Which of the sheets that contain hafnium has the wanted ionisation energy

Question: which of 10 sheets that contain hafnium has an ionisation energy of 6.492 eV, within 0.060 eV? We calculate the ionisation energy with r2SCAN+D3(BJ) in GPAW 26.7.0, one candidate at a time.

Known mean nearest-neighbour distances of the candidates, from earlier calculations:

```
candidate                       form  mean nearest-neighbour distance (Å)
Hf3SeS5                     3 layers                                 2.55
Zr2Hf3S10               single layer                                 2.55
HfSe2                       4 layers                                 2.67
Hf2TeSeS2               single layer                                 2.62
HfSnS4                      2 layers                                 2.55
Hf3Te2Se2S2             single layer                                 2.64
Hf2Se3S                     2 layers                                 2.60
ZrHfS4                      2 layers                                 2.55
HfS2                    single layer                                 2.54
HfSeS        turned 180°, Se over Hf                                 2.58
```

Earlier results on sheets that contain hafnium link the two properties. Where the mean nearest-neighbour distance is larger, the ionisation energy is mostly lower, and this guides which candidate to try. The first crystal calculated is HfSe2. Result: 5.867 eV. The value falls short. A smaller mean nearest-neighbour distance should help, so Hf2TeSeS2, at 2.62 Å. It gives 5.211 eV. The result for Hf2TeSeS2 moved away from the target, against the rule of thumb. So the mean nearest-neighbour distance is not all that counts. The search goes on. Since that is too low, we pick a crystal with a smaller mean nearest-neighbour distance, namely HfS2 at 2.54 Å. It gives 6.722 eV. Too high. So next a crystal with a larger mean nearest-neighbour distance: Hf3SeS5, whose mean nearest-neighbour distance is 2.55 Å. It gives 6.529 eV. This crystal meets the condition, and the search ends here.